Among 8 crystals of space group C2/m, I searched for the one whose Debye temperature is 282 K, with a tolerance of 10 K. I calculated the Debye temperature for each candidate in turn using PET-OMAD-S in UPET. For each candidate, the mean nearest-neighbour distance is known from earlier calculations, as shown in the following table.

| candidate | mean nearest-neighbour distance (Å) |
|---|---|
| Si | 2.3372 |
| ZnIn | 2.8517 |
| InSb | 3.2456 |
| Mg2PdPt | 2.6932 |
| NbAs2 | 2.6019 |
| Hf3NbN4 | 2.2109 |
| Ag2Mo3 | 2.6043 |
| Ti3Mo4 | 2.6473 |

For crystals of space group C2/m, earlier results suggest that the Debye temperature is mostly lower when the mean nearest-neighbour distance is larger. I used this rule to pick candidates.

For ZnIn, the first candidate, I got a Debye temperature of 171 K. Since the result was below the target, I moved to a smaller mean nearest-neighbour distance and tried Ag2Mo3 (2.6043 Å), which gave 289 K. That meets the target of 282 K within the tolerance, so this is the crystal I wanted, found after two runs.